Which of 9 crystals of space group P4_2/mnm had a minimum optical phonon frequency of 33.0 cm⁻¹, within 4.0 cm⁻¹? The minimum optical phonon frequency was calculated for one candidate at a time with PET-OMAD-S in UPET.

The table below shows the volume per atom for every candidate, taken from earlier calculations.

```
candidate,volume per atom (Å³)
ZnO,12.348
MgO,12.463
HfO2,12.375
AlAs,24.005
SiO2,7.864
GeO2,9.418
CdO,16.840
TiS2,18.899
SnO2,12.181
```

Among crystals of space group P4_2/mnm, a larger volume per atom had mostly gone together with a lower minimum optical phonon frequency in earlier results. The search made use of this.

SnO2 was calculated first. Its minimum optical phonon frequency came to 56.1 cm⁻¹.

The value was too high, pointing to a larger volume per atom. The next candidate, MgO with 12.463 Å³, gave 98.1 cm⁻¹.

The value for MgO ended up further from the target, so the volume per atom evidently did not settle everything. The search proceeded. With the result too high, the next pick was CdO, whose volume per atom was larger at 16.840 Å³. It gave 29.6 cm⁻¹.

This crystal met the target, and the search ended there.